The task is to find, among 12 films with (010) faces, one with a density of states near the Fermi level of 0.970 states/eV per atom within 0.040 states/eV per atom. Candidates are calculated one after another using PBE in VASP 6.6.1.

Earlier calculations have already provided the mean nearest-neighbour distance for all the candidates, which are listed here.

| candidate | crystal structure | film | mean nearest-neighbour distance (Å) |
|---|---|---|---|
| TiNiSi(010) | Pnma | 5.5 Å | 2.3818 |
| ZrTaMo(010) | Cmmm | 13.9 Å | 2.6957 |
| ZrHfSi2(010) | Pmc2_1 | 15.9 Å | 2.5815 |
| Ba4Al2BiSb(010) | – | 10 Å, Bi at the surface | 3.1707 |
| YNi(010) | Pnma | 8.2 Å | 2.5821 |
| NbW(010) | Cmme | 6.9 Å | 2.7546 |
| Zr2HfCN2(010) | Immm | 6.9 Å | 2.2348 |
| TiNbSi4(010) | Amm2 | 5.3 Å | 2.4953 |
| HfTi2CN2(010) | Immm | 8.9 Å | 2.1180 |
| MnRuP2(010) | Pmc2_1 | 18.3 Å | 2.2604 |
| TiAlAs(010) | Fdd2 | 8.9 Å | 2.6078 |
| ScCoSi(010) | Pnma | 4.0 Å | 2.3156 |

To guide the choice, we rely on earlier results for films with (010) faces: where the mean nearest-neighbour distance is larger, the density of states near the Fermi level is mostly higher as well.

1. For ZrTaMo(010), the first candidate, the calculated density of states near the Fermi level is 1.298 states/eV per atom.
2. Since the value is too high, we try TiNiSi(010), whose mean nearest-neighbour distance is smaller at 2.3818 Å. The result is 1.258 states/eV per atom.
3. The value lies above the target, and the next choice is therefore Zr2HfCN2(010), with a smaller mean nearest-neighbour distance of 2.2348 Å. Its result is 0.234 states/eV per atom.
4. From a straight line through the two most recent results, we need a mean nearest-neighbour distance of about 2.3405 Å. ScCoSi(010), with 2.3156 Å, is the closest of the remaining candidates and gives 0.975 states/eV per atom.

ScCoSi(010) meets the target with 0.975 states/eV per atom, after four runs.